Which strain along [100] under uniaxial stress gives SiGe2Sn (Cm) a volume per atom of 24.136 Å³, within 0.020 Å³? We find out by calculation with LDA in GPAW. Only the settings -1, 0, +1 and +2 % are open to us.

The starting point is 0 %. There the value is 23.996 Å³. So far the value is too low. We know that stretching a crystal usually gives it more volume. The search therefore moves to +1 %. The result is 24.140 Å³. This falls within the tolerance. No further runs are needed.